**Candidates among crystals of three elements for a specified band gap**

I search 12 crystals of three elements for a band gap of 5.26 eV ± 0.20 eV, calculating one candidate after another with B3LYP in VASP. Structures had been relaxed with r2SCAN prior to these runs. Each candidate's mean atomic mass is known in advance. The table gives it.

```
candidate         structure  mean atomic mass (u)
LaNbO4                P-4m2                  49.3
PbZrO3     cubic perovskite                  69.3
KInF4                 I-4m2                  38.3
TiPbN2               P4/nmm                  70.8
TiGeO4                 P312                  30.7
CdPbTe2              Pmc2_1                 143.7
ZrHf3O8                Immm                  62.9
Sr2TiO4              I4/mmm                  41.0
TiSnO4                 P312                  38.4
Ag2SO4                 Fddd                  44.5
Cd7Se3S4                R3m                  82.3
MgCdTe2              Pmc2_1                  98.0
```

I rely on a trend from earlier results for crystals of three elements: those whose mean atomic mass is higher mostly have a band gap that is smaller.

The search begins with CdPbTe2, with a band gap of 1.78 eV. Too low. I pick Cd7Se3S4, with a lower mean atomic mass of 82.3 u, and get 1.82 eV. Since the value falls short, I move to a lower mean atomic mass and choose TiGeO4 (30.7 u). The result is 5.94 eV. A linear estimate places the target at about 39.2 u in mean atomic mass. Among the remaining crystals, TiSnO4 (38.4 u) is nearest. Its result is 5.29 eV. This crystal fits the requirement. Search complete.